### Search for a specified maximum zone-centre phonon frequency without LO shift in crystals of space group Pm

The aim is to find, among 9 crystals of space group Pm, one whose maximum zone-centre phonon frequency without LO shift equals 339 cm⁻¹ within 30 cm⁻¹. Candidates are calculated one at a time with SevenNet-0, using SevenNet 0.13.0. The mean atomic mass of each candidate is already known and is listed below.

| candidate | mean atomic mass (u) |
|---|---|
| Zn4Te2SeS | 78 |
| Nb2VPO10 | 31 |
| Ni6Pt2Si7Ge | 63 |
| Cu3Ag9Sn4 | 102 |
| Co3RuSiGe | 63 |
| Al3CoNi3Pt | 64 |
| ZrHfGe2O8 | 45 |
| ZnBe3SO3 | 22 |
| Al4CoNiPt2 | 77 |

Among crystals of space group Pm, a higher mean atomic mass mostly goes with a lower maximum zone-centre phonon frequency without LO shift, according to earlier results. The search uses this trend.

1. The first candidate is Cu3Ag9Sn4, with a calculated maximum zone-centre phonon frequency without LO shift of 155 cm⁻¹.
2. To raise the result, we select Zn4Te2SeS, with a lower mean atomic mass of 78 u. Its value is 235 cm⁻¹.
3. Linear estimation from the last two results points to a mean atomic mass of about 47 u. We take ZrHfGe2O8, whose mean atomic mass of 45 u is the closest available, and obtain 851 cm⁻¹.
4. From the last two results, a linear estimate suggests a mean atomic mass of about 72 u. Among the remaining crystals, Al4CoNiPt2 (77 u) is closest, and its value is 339 cm⁻¹.

It is the crystal that was looked for, and the search ends here.